# Effective hole mass as a selection criterion for crystals that contain magnesium

Among 10 crystals that contain magnesium, which one has an effective hole mass of 0.549 mₑ, to within 0.030 mₑ? Candidates are calculated one after the other with LDA in SIESTA.

Values of the minimum direct gap from earlier calculations are available for each candidate and are shown in the table below.

```
candidate    structure  minimum direct gap (eV)
RbMgBO3       P6_3/mmc                    4.260
MgHgS2          P6_3mc                    0.860
MgHg2S3           P3m1                    0.347
MgPb5Se2S4        Amm2                    0.788
CaMg2BiAs         P3m1                    0.612
Mg6HgTe7           R3m                    1.112
Mg6TeSe5            R3                    2.350
MgScS2I          I-4m2                    1.986
Mg2In2Te2S3      P-3m1                    1.374
MgHgS2             R3m                    0.812
```

For crystals that contain magnesium, previous results indicate that the effective hole mass is mostly larger where the minimum direct gap is larger. The next candidate is chosen on this basis.

For CaMg2BiAs, the first crystal considered, the calculation gives 0.196 mₑ. Since the result falls short of the target, the next candidate should have a larger minimum direct gap. Mg2In2Te2S3, at 1.374 eV, is selected and yields 0.241 mₑ. Being below the target, this result points to a crystal with a larger minimum direct gap. Mg6TeSe5, whose minimum direct gap is 2.350 eV, gives 0.561 mₑ. At 0.561 mₑ, the value for Mg6TeSe5 is sufficiently close to 0.549 mₑ, completing the search after three runs.